This section determines the pressure at which the band gap of ScZnAlC2 (P-4m2) reaches 1.69 eV, within 0.01 eV. The question is answered by calculations with GLLB-SC in GPAW 26.7.0. The crystal structures used in these calculations had previously been relaxed with PBEsol. For this purpose, computations are limited to the values 0, 4, 8 and 12 GPa.

The search begins at 0 GPa, where the result is 1.76 eV. Because the initial run employed an extreme setting and its result exceeded the target, the search can continue in one direction only. The setting 8 GPa is taken next and yields 1.65 eV.

The last two runs, joined by a straight line, indicate the target at roughly 5.1 GPa. The closest setting that can be used is 4 GPa, where the result is 1.72 eV. The settings 4 GPa and 8 GPa are adjacent among those available, and the target of 1.69 eV lies between their results, yet neither result falls within the tolerance. The closer of the two is 4 GPa, with 1.72 eV. Linear interpolation between the two results places the target at about 5.7 GPa.